The biaxial strain in the (001) plane at which the volume per atom of ZnFeSeS (Cm) equals 21.238 Å³, to within 0.030 Å³, is found by calculations in VASP 6.6.1 with PBE. The set of settings for which results can be obtained is limited to 0, +0.8, +1.6 and +2.4 %.

First run: 0 %, result 21.018 Å³. The current result is too low. It is known that stretching a crystal usually gives it more volume. The search therefore moves to +1.6 %, which yields 21.458 Å³.

Fitting a straight line to the last two runs gives roughly +0.80 %. The closest setting is +0.8 %, where the value is 21.234 Å³. The tolerance is met, so no further run is needed.